**Ti2AlN (P6_3/mmc): finding the pressure that gives a chosen mean nearest-neighbour distance**

We want to find the pressure at which Ti2AlN (P6_3/mmc) has a mean nearest-neighbour distance of 2.2762 Å, allowing a tolerance of 0.0030 Å. The calculations use PW91 in SIESTA. Only the settings 0, 5, 10 and 15 GPa were available for the runs.

The first run, at 5 GPa, gives 2.2571 Å. With the value too low, the choice of the next setting follows from the fact that pressure usually brings the atoms closer together. Accordingly, 0 GPa is tried next, and it yields 2.2779 Å. The search is therefore complete after two runs. For reference, interpolation between the runs gives about 0.41 GPa as the setting for exactly 2.2762 Å.